Screening crystals that contain zinc for a target refractive index

Which of 10 crystals that contain zinc reaches a refractive index of 1.9, within 0.1? Candidates are calculated one after another with r2SCAN in the unnamed code.

For each candidate, the band gap is available from earlier calculations. The values are as follows.

```
candidate     structure  band gap (eV)
ZnBeSe2           P-4m2            3.0
ZnGa2SiN4         I-42m            3.0
Zn2GaCuS4         I-42m            1.7
ZnO2               Pa-3            2.9
Zn3Be3Te4Se2         P1            2.4
ZnSe           wurtzite            1.9
ZnBeSe2             R3m            2.9
Zn2AlAgSe4        I-42m            1.7
Mg2Zn2CdS5         Imm2            2.7
TaZnCdN3           C2/m            1.6
```

Earlier results for crystals that contain zinc mostly pair a larger band gap with a lower refractive index. The next candidate is chosen on that basis.

1. The search starts with Zn2AlAgSe4: refractive index is 2.5.
2. The result is above target. Next is ZnO2, with a larger band gap of 2.9 eV, giving 1.9.

With this result inside the tolerance, this crystal is the answer. The search ends.